Pressure needed to reach a target volume per atom for ScAlO3 (R32)

For ScAlO3 (R32), runs with rigid-ion Morse in LAMMPS search for the pressure that brings the volume per atom to 9.936 Å³, within 0.020 Å³. Sampling is restricted to 0, 2, 4 and 8 GPa, with nothing in between.

The search begins at 0 GPa, with a result of 10.099 Å³. The value so far is too high. Since pressure lowers the volume per atom, the next run moves to 2 GPa, which gives 10.016 Å³. From the last two results, a straight line suggests roughly 3.9 GPa. The nearest choice is 4 GPa, which gives 9.937 Å³. The target of 9.936 Å³ is met within the tolerance, and the search is complete after three runs.